## Search for a given interlayer binding energy among sheets that contain tellurium

The target is an interlayer binding energy of 0.492 J/m², within 0.010 J/m², among 10 sheets that contain tellurium. Each candidate is calculated in turn with PBE+D3(BJ), using GPAW 26.7.0.

From earlier calculations, the layer spacing of every candidate is already known:

```
candidate                            form  layer spacing (Å)
Tl2GePbTe2        turned 180°, Te over Te             13.091
MnBi2Te4             parallel, Te over Bi             13.807
Bi2TeSe2          turned 180°, Se over Se             10.867
GaInTeSe             parallel, Te over In              8.320
ScSbTe2Se            parallel, Te over Se              9.850
MoTe2       turned 180°, Te over a hollow              6.996
HfTe2       parallel, Te over a deeper Te              6.609
SnTe2             turned 180°, Te over Sn              6.066
BiSbTeSe2            parallel, Se over Sb             10.019
Bi2Te2S              parallel, Te over Te             10.848
```

For sheets that contain tellurium, earlier results show that the interlayer binding energy is mostly lower where the layer spacing is larger. This rule guides which candidate comes next.

Tl2GePbTe2 comes first. Its interlayer binding energy is 0.209 J/m². The value is below the target. A candidate with a smaller layer spacing, HfTe2 at 6.609 Å, gives 0.501 J/m². With this result, the crystal sought has been found, and the search stops after two runs.